We search for the share of Ti replaced by Ge that brings the density of TiO2 (P3_221) to 3.5 g/cm³ within 0.1 g/cm³, using PBEsol in Quantum ESPRESSO. The available runs cover 0, 33.3, 66.7 and 100 % and no settings in between.

At 0 %, the first run yields 2.2 g/cm³. Because the first run sits at an end of the range and falls short, the search continues on the one remaining side. Setting 66.7 % follows and yields 3.5 g/cm³. That meets the target of 3.5 g/cm³ within the tolerance, and the search stops.